Using PBE in VASP, we calculate the lattice parameter b of Al5GaAs6 (Cm) at several settings of the share of Al replaced by Pb, looking for the one that gives 4.083 Å within 0.003 Å. Runs are available at 0, 6.67, 10 and 20 % and at no other settings.

The first run, at 20 %, gives 4.112 Å.

The value from the first run, made at the end of the range, is too high. The remaining settings all lie on one side, so 10 % comes next. It yields 4.096 Å.

Drawing a straight line through the last two results, we expect the target near 1.9 %. We run at 0 %, the closest setting we can use, and get 4.049 Å.

The straight line through our last two points crosses the target near 7.2 %. Running at 6.67 %, the closest setting, gives 4.084 Å.

We are now close enough to the target of 4.083 Å, and the search is complete after four runs.